## Finding the strain along [1-100] under uniaxial stress that gives ScInN2 (R-3m) a target maximum zone-centre phonon frequency without LO shift

At which strain along [1-100] under uniaxial stress does the maximum zone-centre phonon frequency without LO shift of ScInN2 (R-3m) come to 607.2 cm⁻¹, within 0.8 cm⁻¹? Calculations with PET-MAD-S 1.6+D3(BJ) in UPET answer the question. A run is possible at -1.2, 0, +1.2 and +2.4 %, and at no setting in between or beyond.

The search begins at -1.2 %, which gives 623.2 cm⁻¹.

A value that is too high at the outermost setting leaves only one direction open. The search therefore tries 0 % next and obtains 616.7 cm⁻¹.

A linear estimate from the last two runs puts the target near +1.8 %. We run at +1.2 %, the closest setting available, and obtain 611.3 cm⁻¹.

Drawing a straight line through the last two results, we expect the target at about +2.1 %. The run at +2.4 %, the nearest option, yields 606.9 cm⁻¹.

With this result inside the tolerance, the search is complete.

All runs mentioned above appear in the table below, from first to last.

| strain (%) | max. phonon at Γ, no LO shift (cm⁻¹) |
|---|---|
| -1.2 | 623.2 |
| 0 | 616.7 |
| 1.2 | 611.3 |
| 2.4 | 606.9 |